A crystal with a set substitution energy, sought among point defects in crystals that contain lithium

Among 14 point defects in crystals that contain lithium, we seek one with a substitution energy of 2.7 eV (within 0.1 eV). Candidates are calculated singly, with PBEsol in GPAW, until one meets this.

The following table shows the distance to the site's neighbours of the candidates, as found in earlier calculations.

| candidate | crystal structure | defect | mean distance to neighbours (Å) |
|---|---|---|---|
| Li2Cu2TeSe | P4mm | Bi-doped, cell of 24 atoms | 2.776 |
| LiGaTe2 | R3m | Sn-doped, cell of 28 atoms | 2.931 |
| Li11Mg | P-6m2 | Cd-doped, cell of 48 atoms | 3.017 |
| Li2AlGa2Ge | Cm | Zn-doped, cell of 24 atoms | 2.615 |
| Cs2LiInCl4 | P4mm | S-doped, cell of 32 atoms | 2.411 |
| Li2GePbSe4 | I-4 | Sb-doped, cell of 32 atoms | 2.782 |
| Li5In4 | P-3m1 | Pb-doped, cell of 36 atoms | 3.150 |
| LiBr | wurtzite | Cu-doped, cell of 36 atoms | 2.446 |
| CsLi2Cl3 | Cmcm | Cd-doped, cell of 24 atoms | 2.734 |
| Li5Tl2 | R-3m | Ag-doped, cell of 28 atoms | 3.027 |
| Li3Ga2 | R-3m | Sn-doped, cell of 35 atoms | 2.941 |
| Li3BS3 | Pnma | Ge-doped, cell of 28 atoms | 2.242 |
| Li2ZnCl4 | spinel | Se-doped, cell of 28 atoms | 2.595 |
| Li2Si | R-3m | Zn-doped, cell of 24 atoms | 2.828 |

Among point defects in crystals that contain lithium, a larger distance to the site's neighbours has mostly gone together with a lower substitution energy in earlier results, and this is used to choose among the candidates.

For the first candidate, Bi-doped Li2Cu2TeSe, the substitution energy comes out at 1.2 eV. The result is below the target. We therefore move to a smaller distance to the site's neighbours and take Cu-doped LiBr (2.446 Å), which gives 2.7 eV. This is the crystal that was sought, so the search stops after two runs.